Here we ask which of 15 crystals of space group P-4m2 that contain nitrogen comes within 20.00 cm⁻¹ of a maximum zone-centre phonon frequency without LO shift of 657.06 cm⁻¹. Calculations with PBEsol in VASP are run for one candidate after another. For each candidate, the volume per atom is already known from earlier calculations. The values are collected in the following table.

| candidate | volume per atom (Å³) |
|---|---|
| Al3InAs2N2 | 16.4 |
| GaBN2 | 8.4 |
| NaTiCuN2 | 13.8 |
| Pt2BrN | 16.2 |
| ScIn5N6 | 15.3 |
| Al2Ga2Sb3N | 23.7 |
| ScAlN2 | 12.3 |
| HfSnN2F2 | 11.8 |
| FeCoN2 | 9.2 |
| AlInSbN | 20.3 |
| GaAl3N4 | 10.7 |
| In2SbN | 23.7 |
| Cu2NF | 11.5 |
| LiAgSnN2 | 13.8 |
| LiCuPbN2 | 12.8 |

For crystals of space group P-4m2 that contain nitrogen, earlier results point to an opposite trend: a larger volume per atom mostly means a lower maximum zone-centre phonon frequency without LO shift. That trend guides our choice.

First up is FeCoN2. Its maximum zone-centre phonon frequency without LO shift is 683.29 cm⁻¹. Too high. The next candidate should have a larger volume per atom, so we pick GaAl3N4, with 10.7 Å³, and get 811.14 cm⁻¹. Here the rule of thumb did not hold, since GaAl3N4 moved the result away from the target. The volume per atom is only part of the picture, and the search continues. We are too high, which points to a crystal with a larger volume per atom. With 15.3 Å³, ScIn5N6 fits, and it gives 607.70 cm⁻¹. The value lies below the target, so we turn to NaTiCuN2, whose volume per atom of 13.8 Å³ is smaller. It comes out at 545.09 cm⁻¹. The result for NaTiCuN2 moved away from the target, against the rule of thumb, so volume per atom is not all that matters. The search goes on. We are too low, which points to a crystal with a smaller volume per atom. With 11.5 Å³, Cu2NF fits, and it gives 674.66 cm⁻¹. This crystal matches the target of 657.06 cm⁻¹, so the search ends after five runs.